Screening crystals of space group C2/m for a target formation energy

We want to find, among 9 crystals of space group C2/m, one whose formation energy is −0.295 eV/atom to within 0.020 eV/atom. Each candidate is calculated in turn with PET-OMAD-S in UPET 0.3.1. For each candidate, the mean nearest-neighbour distance is known from earlier work, and the table below summarises it.

| candidate | mean nearest-neighbour distance (Å) |
|---|---|
| TaSb2 | 2.838 |
| AlGaS3 | 2.293 |
| SiGe4SnN8 | 1.927 |
| Ta4WC5 | 2.187 |
| MgPb | 3.132 |
| Ge3SnSe4 | 2.771 |
| BiSbTe3 | 2.971 |
| GeSn2Se4 | 2.732 |
| Rh4Ru3 | 2.643 |

To pick candidates, we rely on what earlier results for crystals of space group C2/m show: those with a larger mean nearest-neighbour distance mostly also have a higher formation energy.

A first calculation for GeSn2Se4 gives a formation energy of −0.320 eV/atom. Below target. A candidate with a larger mean nearest-neighbour distance is taken: TaSb2, mean nearest-neighbour distance = 2.838 Å, giving −0.193 eV/atom. From a straight line through the previous two points, the target should correspond to a mean nearest-neighbour distance near 2.753 Å. Ge3SnSe4, with 2.771 Å, is the closest candidate left and comes out at −0.285 eV/atom. This crystal meets the tolerance, and the search closes after three runs.